Surface energy across films that contain antimony: searching for a target value

To find which of 10 films that contain antimony has a surface energy of 0.42 J/m² within 0.02 J/m², I calculated the surface energy for one candidate at a time with MACE-MPA-0 in MACE.

The mean nearest-neighbour distance of every candidate is available from previous calculations, listed below.

| candidate | crystal structure | film | mean nearest-neighbour distance (Å) |
|---|---|---|---|
| Ca4Sb2Se(11-20) | P-6m2 | 12.4 Å | 2.9570 |
| Ru2SbP(100) | Pmn2_1 | 4.7 Å | 2.4031 |
| In3SbTe2(100) | Immm | 6.5 Å | 2.9666 |
| Al5SbAs4(100) | I-4m2 | 8.2 Å | 2.4727 |
| B2SbAs(11-20) | R3m | 7.2 Å | 2.0628 |
| Al4GaSb5(11-20) | R3m | 4.4 Å | 2.6515 |
| AlIn2Sb3(100) | I-4m2 | 4.6 Å | 2.7545 |
| RuSbS(001) | P2_1/c | 8.6 Å | 2.3895 |
| Ca4SbPO(100) | I4mm | 11.3 Å | 2.5825 |
| Al2Ga3SbP4(11-20) | R3m | 7.9 Å | 2.3748 |

Among films that contain antimony, a larger mean nearest-neighbour distance has mostly gone together with a lower surface energy in earlier results, and we can use that to pick candidates.

I started with B2SbAs(11-20), which gives 0.70 J/m².

Too high. A larger mean nearest-neighbour distance should help, so Al2Ga3SbP4(11-20) is next, with a mean nearest-neighbour distance of 2.3748 Å, and it gives 0.60 J/m².

A straight line through the last two results puts the target at a mean nearest-neighbour distance of about 2.9364 Å. Of the remaining candidates, Ca4Sb2Se(11-20) comes nearest (2.9570 Å), and it gives 0.54 J/m².

To bring the value down, the next candidate needs a larger mean nearest-neighbour distance. That is In3SbTe2(100), with 2.9666 Å, which gives 0.28 J/m².

Here is where things stand after four runs: no match. The rule we searched by, together with what the runs gave, puts the mean nearest-neighbour distance of the wanted crystal somewhere from 2.9570 Å to 2.9666 Å. None of the remaining untried candidates sits in that range. Of everything computed, Ca4Sb2Se(11-20) came nearest, with 0.54 J/m².